**Which strain along [010] under uniaxial stress gives CuAg5Sn2 (Pmm2) the mean nearest-neighbour distance we want**

The question is at which strain along [010] under uniaxial stress the mean nearest-neighbour distance of CuAg5Sn2 (Pmm2) reaches 2.9269 Å, within 0.0010 Å. I answered it with PBE calculations in VASP 6.6.1. Any run would have to use one of -1, -0.5, 0, +0.5 and +1 %.

Starting at 0 %, I got 2.9226 Å. Right now the value is too low. Since stretching a crystal usually moves its atoms apart, I moved to +1 %. The value there is 2.9295 Å. The linear estimate from the last two runs is about +0.62 %. I used +0.5 %, the closest setting, and got 2.9268 Å. This is close enough to 2.9269 Å. The search ends after three runs.